The task is to identify which of 12 crystals that contain germanium has a formation energy of −0.6574 eV/atom, within 0.1000 eV/atom. The formation energy is calculated with LDA in Quantum ESPRESSO, one candidate at a time.

The volume per atom of each candidate is known from earlier calculations and is listed below.

| candidate | volume per atom (Å³) |
|---|---|
| AlCuGe (half-Heusler) | 15.99 |
| Ti3Co3Si2Ge (P-6) | 12.43 |
| SiGe9 (R3m) | 21.88 |
| HfTiSi3Ge (C2) | 14.91 |
| ZrHfTiGeO8 (I-4) | 10.00 |
| YGe (Cmcm) | 21.40 |
| CdGeP2 (I-42d) | 21.56 |
| GeSe (rock salt) | 20.93 |
| SiGeN2O (Cm) | 12.56 |
| Pt2SiGe (Pmn2_1) | 15.20 |
| TiGeC2 (P6_3mc) | 12.17 |
| ZrGeO4 (Cmmm) | 10.83 |

Earlier results for crystals that contain germanium show that those with a larger volume per atom mostly have a higher formation energy. This guides the choice of candidates.

For ZrHfTiGeO8, the first candidate, the formation energy comes out as −3.2627 eV/atom. As the result falls short of the target, the next candidate should have a larger volume per atom. GeSe, at 20.93 Å³, is chosen and yields −0.2387 eV/atom. The value is above the target. A smaller volume per atom is therefore sought, and AlCuGe (15.99 Å³) is calculated next, giving 0.0674 eV/atom. The value obtained for AlCuGe runs counter to the rule of thumb and lies further from the target. Other influences besides the volume per atom are thus at work, and the search goes on. As the result exceeds the target, the next candidate should have a smaller volume per atom. Ti3Co3Si2Ge, at 12.43 Å³, is chosen and yields −0.8456 eV/atom. A straight line through the last two results puts the target at a volume per atom of about 13.16 Å³. Of the remaining candidates, SiGeN2O comes closest, at 12.56 Å³, and gives −1.4194 eV/atom. The result for SiGeN2O moved away from the target, contrary to the rule of thumb. The volume per atom is evidently not the only factor, and the search continues. As the result falls short of the target, the next candidate should have a larger volume per atom. Pt2SiGe, at 15.20 Å³, is chosen and yields −0.6208 eV/atom. The search among the crystals is therefore complete, with this crystal meeting the target of −0.6574 eV/atom.